**Matching a desired band gap within a set of crystals that contain indium**

Which of 13 crystals that contain indium reaches a band gap of 1.66 eV, within 0.10 eV? To answer this, I computed the band gap of one candidate at a time with PW91 in SIESTA. For the geometries, I used structures relaxed beforehand with a different method, PBE. I list below the mean atomic mass of each candidate, which is known in advance.

```
candidate            mean atomic mass (u)
Sc3Al2Ga2InO12 (R3)                 31.75
LaInRh (P-62m)                     118.88
Al2GaInN4 (Pm)                      36.82
Sc2AlInO6 (R3)                      32.77
YScInN3 (P-3m1)                     48.45
ScInN2 (Pmmn)                       46.95
LuInCu2 (Heusler)                  104.22
Sc5In3N8 (Pmm2)                     42.58
In4Ni6AuPd (Pmm2)                   92.90
ScInCu2 (Heusler)                   71.72
GaIn3As4 (Cm)                       89.23
GaIn3P4 (Cm)                        67.26
GaInO3 (R32)                        46.51
```

Among crystals that contain indium, a higher mean atomic mass has in earlier calculations mostly gone together with a smaller band gap, and I relied on this to choose the next candidate. The search opened with YScInN3, which yielded 0.59 eV. That is too low. Moving to a lower mean atomic mass, I calculated Sc3Al2Ga2InO12, whose mean atomic mass is 31.75 u, and found 3.64 eV. A linear estimate from the last two results places the target near a mean atomic mass of 42.59 u. The nearest remaining candidate is Sc5In3N8, with 42.58 u, which gave 0.96 eV. A straight line through the last two results puts the target at a mean atomic mass of about 39.75 u. Of the remaining candidates, Al2GaInN4 comes closest, at 36.82 u, and it gave 1.69 eV. This matches the target of 1.66 eV within the tolerance, so the search ended here after four runs.